To find which of 8 indium-doped crystals has a change in volume per atom of 3.753 % within 0.100 %, I calculated the change in volume per atom for one candidate at a time with LDA in VASP.

The distance to the site's neighbours of every candidate is available from previous calculations, listed below.

\begin{tabular}{lrrr}
\hline
candidate & crystal structure & defect & mean distance to neighbours (Å) \\
\hline
AlNi & CsCl type & In-doped, cell of 32 atoms & 2.551 \\
MgSc4Al2Cd & R-3m & In-doped, cell of 32 atoms & 2.953 \\
Al2CdS4 & spinel & In-doped, cell of 28 atoms & 2.482 \\
MgGa2O4 & spinel & In-doped, cell of 28 atoms & 2.077 \\
Al4GaCuO8 & F-43m & In-doped, cell of 28 atoms & 2.124 \\
ScAl2Ga3N6 & P3m1 & In-doped, cell of 36 atoms & 2.114 \\
Nb3Ga3N8 & P-6 & In-doped, cell of 28 atoms & 2.096 \\
Si3N4 & I-43d & In-doped, cell of 28 atoms & 2.051 \\
\hline
\end{tabular}

Among indium-doped crystals, a larger distance to the site's neighbours has mostly gone together with a smaller change in volume per atom in earlier results, and we can use that to pick candidates.

1. Starting with In-doped ScAl2Ga3N6, the result is 1.806 %.
2. That is too low, so the next candidate should have a smaller distance to the site's neighbours: In-doped Si3N4, with 2.051 Å. It gives 4.514 %.
3. Fitting a straight line to the last two results gives a distance to the site's neighbours of about 2.069 Å. The remaining candidate closest to that is In-doped MgGa2O4 (2.077 Å), and it comes out at 3.739 %.

So this crystal is the one, found after three runs.